**Screening crystals that contain magnesium for a target minimum direct gap**

Among 9 crystals that contain magnesium, the search looks for a minimum direct gap of 0.45 eV, within 0.10 eV. Each candidate is calculated in turn with SOGGA in VASP. Earlier calculations give the following volume per atom for the candidates.

| candidate | volume per atom (Å³) |
|---|---|
| Mg2AlCuSe4 (I-42m) | 23.452 |
| Mg2Zn3TeSe4 (R3m) | 24.807 |
| MgTiO3 (R-3) | 10.157 |
| MgCN2 (R-3m) | 10.777 |
| MgBi2O6 (P4_2/mnm) | 12.757 |
| MgZn2SeS2 (I-4m2) | 21.169 |
| MgHg2PbTe4 (R3m) | 36.483 |
| MgCdO2 (P4/nmm) | 11.383 |
| MgZn3SeS3 (R3m) | 20.610 |

Among crystals that contain magnesium, a larger volume per atom has mostly gone with a smaller minimum direct gap in earlier results, and the choice follows this.

1. For MgHg2PbTe4, the first candidate, the result is 0.27 eV.
2. The result falls short, so the search moves to a smaller volume per atom: Mg2Zn3TeSe4 (24.807 Å³) yields 0.49 eV.

The match to 0.45 eV identifies this crystal as the one sought. Two runs were made in all.